The question considered here is the pressure at which TaNb3N4 (R-3m) attains a lattice parameter c of 30.4456 Å, with a tolerance of 0.0200 Å. Calculations with r2SCAN, carried out in VASP, are used to answer it. Calculations are available only at 0, 2.5, 5 and 7.5 GPa.

At 0 GPa, the starting point, the calculation gives 30.4846 Å. Because pressure usually shortens the lattice parameters, a value that is too high points to 5 GPa as the next setting. This run gives 30.3299 Å.

Since the runs at 0 GPa and 5 GPa bracket the target, a setting between them is taken next. At 2.5 GPa the value is 30.4063 Å. Between the neighbouring settings 0 GPa and 2.5 GPa the result passes through 30.4456 Å, but neither setting gives a value within the tolerance. The closest result, 30.4846 Å, belongs to 0 GPa. A linear estimate places the target at about 1.2 GPa.